Calculations with PBE in CP2K 2026.2 were used to find the strain along [010] under uniaxial stress at which the effective electron mass of HfO2 (P2_1/c) is 1.23 mₑ, within 0.04 mₑ. Only -2, -1, 0, +1 and +2 % can be run, and nothing in between.

The initial calculation at 0 % gives 1.47 mₑ.

Too high. With a single point the direction is unknown, so a second run at -2 %: 2.06 mₑ.

A straight line through the last two runs hits the target at about +0.8 %. The nearest available setting is +1 %, which gives 1.34 mₑ.

That step went the right way but not far enough, so next is +2 %: 1.24 mₑ.

That is close enough to 1.23 mₑ to be within the tolerance, so no further runs are needed.